# A search among point defects in crystals that contain lutetium for a wanted value of change in volume per atom

The aim was to find, among 12 point defects in crystals that contain lutetium, a crystal whose change in volume per atom is 2.5 % to within 0.2 %. Each candidate was calculated separately using PBEsol in GPAW 26.7.0.

Listed here is the distance to the site's neighbours of each candidate, as obtained in earlier calculations.

```
candidate,crystal structure,defect,mean distance to neighbours (Å)
LuBO3,R-3c,25% Zn,1.82
Lu2O3,P-3m1,"Pb-doped, −1.5% biaxial strain in the (0001) plane, cell of 30 atoms",2.42
LuBi,rock salt,25% Hf,3.03
LuPtBi,half-Heusler,12.5% Ni,2.78
LuOs2,P6_3/mmc,25% Ta,3.07
Lu2AgIrBi2,R3m,"Pt-doped, cell of 24 atoms",2.86
LuNi2B2C,I4/mmm,"S-doped, cell of 30 atoms",1.68
LuScTi2O7,C2,25% V,1.81
LuInAu2,Heusler,"Mg-doped, cell of 32 atoms",2.86
LuIn3,Cu3Au type,"Zr-doped, cell of 32 atoms",3.16
LuIr,CsCl type,12.5% Sc,2.82
LaLuO3,Pnma,8.33% Cl,2.74
```

Among point defects in crystals that contain lutetium, a larger distance to the site's neighbours has generally gone together with a smaller change in volume per atom in earlier results. The selection here is guided accordingly.

The calculation for Mg-doped LuInAu2, the first candidate, gives −0.2 %. Too low, so Pb-doped Lu2O3 was next, as its distance to the site's neighbours of 2.42 Å is smaller. The result was 1.3 %. The value is too low. Moving to a smaller distance to the site's neighbours, the next candidate was LuScTi2O7 with 25% V, with 1.81 Å, and it gave −0.7 %. For LuScTi2O7 with 25% V, the outcome departed from the target instead of approaching it, indicating that the distance to the site's neighbours is only a rough guide. Since the result is below the target, I chose a crystal with a smaller distance to the site's neighbours, namely S-doped LuNi2B2C (1.68 Å), which gave 2.5 %. With this result, the crystal sought has been found, after four runs.